One at a time, 9 crystals of two elements are calculated with mBJ in VASP 6.6.1 until one has a minimum direct gap of 1.48 eV, within 0.20 eV. Relaxation of the structures was done separately, with r2SCAN.

The mean atomic mass of each candidate is already known:

```
candidate	structure	mean atomic mass (u)
Mg3As2	P4_2/nmc	44.6
KN3	R-3m	20.3
Ge3N4	I-43d	39.1
GeTe	R3m	100.1
In2O3	Pbcn	55.5
SnO2	P6_222	50.2
SiO2	P6_222	20.0
HfS2	Fd-3m	80.9
MgSe	wurtzite	51.6
```

Earlier results for crystals of two elements show that those with a higher mean atomic mass mostly have lower values of minimum direct gap. This guides the choice. The search starts with MgSe: 4.05 eV. This is more than the target, which points toward a higher mean atomic mass. HfS2, with 80.9 u, gives 1.55 eV. The search therefore ends here with the crystal sought.